Which of 15 crystals that contain lithium has a density of 2.758 g/cm³, within 0.400 g/cm³? The density is calculated with PBE in VASP, one candidate at a time.

The table below gives the known mean atomic mass of each candidate.

| candidate | mean atomic mass (u) |
|---|---|
| Li2BC2 (I4/mmm) | 10 |
| Li3Au5 (P3m1) | 126 |
| Li2PbAsN (P4/mmm) | 62 |
| KLiS (P6_3/mmc) | 26 |
| LiZrPt6 (P4/mmm) | 159 |
| Li4Zn4As3P (P-43m) | 45 |
| LiCu3Ru2S6 (C2/m) | 49 |
| LiAl3 (Cu3Au type) | 22 |
| Li2HfF6 (P-31m) | 34 |
| Li8WO6 (R-3) | 22 |
| Li4SnS3O (Cmc2_1) | 29 |
| LiErSe2 (R-3m) | 83 |
| LiZn3 (P6_3/mmc) | 51 |
| LiHg3 (P6_3/mmc) | 152 |
| Li3Pt (Fm-3m) | 54 |

The choice of candidates follows a trend seen in earlier results for crystals that contain lithium, where a higher mean atomic mass mostly goes with a higher density. The first candidate is Li3Pt, with a calculated density of 6.420 g/cm³. Too high. Moving to a lower mean atomic mass, the next candidate is Li2BC2 (10 u), with a result of 1.646 g/cm³. The result is too low. The next candidate, LiAl3, has a higher mean atomic mass (22 u) and gives 2.239 g/cm³. From a straight line through the last two results, the target corresponds to a mean atomic mass of about 33 u. The nearest candidate left is Li2HfF6, with 34 u. It gives 4.974 g/cm³. With the result too high, the search turns to a lower mean atomic mass. KLiS, with 26 u, gives 1.859 g/cm³. Since the value falls short of the target, a crystal with a higher mean atomic mass is chosen next. This is Li4SnS3O, at 29 u, which gives 2.707 g/cm³. This lies inside the tolerance, which identifies this crystal as the one sought.